For SiO2 (P3_121), the biaxial strain in the (0001) plane is sought at which the band gap equals 7.57 eV to within 0.01 eV. The calculations use HSE06@PBE in GPAW 26.7.0. The structures used were those relaxed previously with PBE, a separate method. The runs are restricted to the settings -2.4, -1.6, -0.8 and 0 %. Intermediate values cannot be computed.

A first run is made at 0 %. It gives 7.53 eV.

Since the first run was made at an extreme setting and returned a value that was too low, the search can continue in one direction only. The next run used -0.8 % and gave 7.57 eV. This agrees with the target of 7.57 eV within the tolerance. The search stops.